This example searches among 10 crystals of space group P3m1 that contain nitrogen. The goal is a maximum zone-centre phonon frequency without LO shift of 656 cm⁻¹, within 20 cm⁻¹. Each run calculates one candidate with PET-MAD-S 1.6 in UPET. Each candidate comes with a known mean atomic mass, shown in the table.

```
candidate,mean atomic mass (u)
AlGa2N3,34.74
Na4PI2N,48.84
AlGa2SbN2,52.70
AlIn2SbN2,67.73
Hf2NbC2N,81.32
TaCr3CN3,48.87
RuWN2,78.23
Sc4AlBN6,25.14
HfTi2MoN4,53.28
Ga2InB3N6,30.89
```

Earlier results for crystals of space group P3m1 that contain nitrogen show that those with a higher mean atomic mass mostly have a lower maximum zone-centre phonon frequency without LO shift. We use this to choose the next candidate.

We start with Sc4AlBN6. The result is 1209 cm⁻¹. Too high. We move to a higher mean atomic mass and choose AlIn2SbN2 (67.73 u). This gives 740 cm⁻¹. Fit a straight line to the last two results. The target then lies at a mean atomic mass of roughly 75.36 u. So we take RuWN2, whose mean atomic mass is 78.23 u. It gives 670 cm⁻¹. This is the crystal sought. We found it after three runs.